From a set of 8 crystals that contain selenium, a crystal with a band gap of 4.06 eV, within 0.09 eV, is to be found. For this, evGW0@PBEsol calculations in VASP are carried out on one candidate after another. The geometries were not optimized with the present method. They had been relaxed with r2SCAN in advance.

The candidates are listed below together with their mean atomic mass, which is known in advance.

| candidate | structure | mean atomic mass (u) |
|---|---|---|
| MgBe3Se4 | P-43m | 46 |
| Mg3BeSe4 | P-43m | 50 |
| Pb3Te2Se | P-3m1 | 159 |
| ZnSe | zinc blende | 72 |
| CaMg3Se4 | Cm | 54 |
| LaSeO | Cmce | 78 |
| BaWSe4 | I4_1/a | 106 |
| Ga2SiSe | I-42d | 62 |

Earlier results show a trend for crystals that contain selenium: those with a higher mean atomic mass mostly have a smaller band gap. Candidates are chosen with this in mind.

The first candidate is BaWSe4, with a calculated band gap of 2.21 eV. As the value is too low, a candidate with a lower mean atomic mass is selected, namely Mg3BeSe4, with 50 u. Its result is 4.16 eV. A straight line through the last two results puts the target at a mean atomic mass of about 53 u. Of the remaining candidates, CaMg3Se4 comes closest (54 u), and it gives 4.08 eV. With this result inside the tolerance, the search identifies this crystal as the one sought.